Search over thickness of a film with (110) faces for InAs (zinc blende). Target ionisation energy: 4.682 eV within 0.010 eV. Each run is an RPBE calculation in PySCF. Before these calculations, the geometries were relaxed with r2SCAN. The choice is limited to 4.3, 6.5, 8.6 and 10.8 Å. Runs at other settings are not possible.

First setting 8.6 Å. The value comes out as 4.729 eV. Above target. With one point the trend is unknown, so 6.5 Å is tried next. Result: 4.731 eV. The change was in the wrong direction. A run at 10.8 Å, on the other side, gives 4.675 eV. The value is within the tolerance. The target was 4.682 eV. Runs made: three runs.

Below is the full list of runs, kept in the order they were made.

```
thickness (Å)	ionisation energy (eV)
8.6	4.729
6.5	4.731
10.8	4.675
```